Task: find the pressure at which the lattice parameter c of ScAlBi2O6 (P4/mmm) reached 7.624 Å, within 0.004 Å. Calculations were run with PBEsol in VASP 6.6.1. Runs were possible only at 0, 1.5, 3 and 6 GPa.

The first run, at 0 GPa, gave 7.701 Å.

Result too high. Because pressure usually shortens the lattice parameters, the search moved to 3 GPa, which returned 7.661 Å.

From a straight line through the last two points, the target lay at about 5.8 GPa. At 6 GPa, the nearest available setting, the result was 7.624 Å.

The result lay within the tolerance, so the search stopped there.